The task is to find the share of Y replaced by Ni at which YAl (CsCl type) has a density of 5.341 g/cm³, within 0.200 g/cm³. For this, calculations are made with BEEF-vdW in VASP 6.6.1. Runs are restricted to a fixed set of settings, namely 0, 25, 50, 75 and 100 %.

First, the calculation is run at 0 %, giving 4.134 g/cm³. A value that is too low was found at the first setting, which lies at the edge of the available range. All remaining candidates are on one side of it. 50 % is therefore chosen, and the result is 4.643 g/cm³.

Since the last step was in the right direction but too short, the next run is made at 100 %, further along. It gives 5.841 g/cm³. By a linear estimate through the last two points, about 79 % would be needed. The run is therefore made at 75 %, the nearest available setting, and gives 5.022 g/cm³. The search ends here without success. Between 75 % and 100 % there is no further setting, and the target of 5.341 g/cm³ is passed somewhere between their results, yet both lie outside the tolerance. 75 % gives the nearest value, 5.022 g/cm³. Interpolating linearly, about 85 % would be needed.